Out of 10 crystals of four elements, we want the one with a minimum direct gap of 1.91 eV, within 0.09 eV. Calculations use HSE06 in the unnamed code and treat one candidate at a time. We did not relax the structures again, since they had already been relaxed with r2SCAN. The mean atomic mass is already known for every candidate and is listed below.

```
candidate    structure  mean atomic mass (u)
AlGa3InSb5         R3m                 95.98
Mg2ZnCd2Te5        R3m                 97.68
Sr2MgTeO6        Fm-3m                 42.31
KLaTi2O6        P4/mmm                 36.97
GaIn2Cu3O6        C2/m                 48.83
AgGeBO4            I-4                 36.47
ZrTiPb2O6        Fm-3m                 64.95
SrSn2PbO6       P4/mmm                 62.82
BaNa2SiSe4       I-42m                 65.91
CaAlNO          Pmc2_1                 24.27
```

Earlier results for crystals of four elements show that those with a higher mean atomic mass mostly have a smaller minimum direct gap. We use this to decide which candidate to try next.

1. The first candidate is SrSn2PbO6, and its minimum direct gap comes out as 4.11 eV.
2. The value exceeds the target. Next is Mg2ZnCd2Te5, with a higher mean atomic mass, namely 97.68 u. The calculation gives 1.97 eV.

This crystal matches the target of 1.91 eV, and the search ends after two runs.